# Finding the share of Sb replaced by As that gives ScSb (rock salt) the wanted mean nearest-neighbour distance

We want the share of Sb replaced by As that brings the mean nearest-neighbour distance of ScSb (rock salt) to 2.790 Å, allowing 0.010 Å either way. Calculations with PET-OMAD-S in UPET settle this. The settings we can compute are limited to 0, 25, 50, 75 and 100 %.

We start at 100 %, which gives 2.706 Å.

A first run at the outermost setting gave a value that was too low. The only way to go from there is toward the other end, so we tried 50 % next and got 2.811 Å.

The target lies between the results at 50 % and 100 %, so we try 75 %, which lies between them. It gives 2.763 Å.

The target of 2.790 Å lies between the results for 50 % and 75 %, which are neighbouring settings, but neither is within the tolerance. The closer one is 50 %, with 2.811 Å. A straight line between the two results reaches the target at about 61 %.